The question is at which biaxial strain in the (0001) plane the band gap of ZnGeN2 (R-3m) reaches 1.931 eV, within 0.030 eV. We answer it with mBJ calculations in VASP 6.6.1. Before these calculations, all structures had been relaxed with PBEsol. For this question, the choice is limited to -2.4, -1.2, 0, +1.2 and +2.4 %, since those are the only settings at which runs are possible.

The first run, at -1.2 %, gives 2.399 eV.
The value is above the target. With only one point we cannot tell the direction, so we try 0 %, which gives 2.244 eV.
The last two runs suggest, by a straight line, a setting of about +2.4 %. At +2.4 %, the closest available, the result is 1.934 eV.
That meets the target within the tolerance, which ends the search after three runs.